Tuning the volume per atom of InSe (C2/m) by changing the share of In replaced by Ga

Here we want to know what share of In replaced by Ga brings the volume per atom of InSe (C2/m) to 24.226 Å³, within a tolerance of 0.100 Å³. Each step is a calculation with PBE+D3(BJ) using VASP. For this question, the allowed settings are 0, 25, 50, 75 and 100 %. A run at any other setting is not possible.

At 25 %, the first run comes out at 25.110 Å³. This value is above the target, and one point alone does not show the direction to move. A second run at 75 % gives 23.886 Å³. Next, we draw a straight line through the last two points. It meets the target near 61 %, so we run at 50 %, the closest setting, and get 24.227 Å³. We are now within the tolerance, which ends the search after three runs.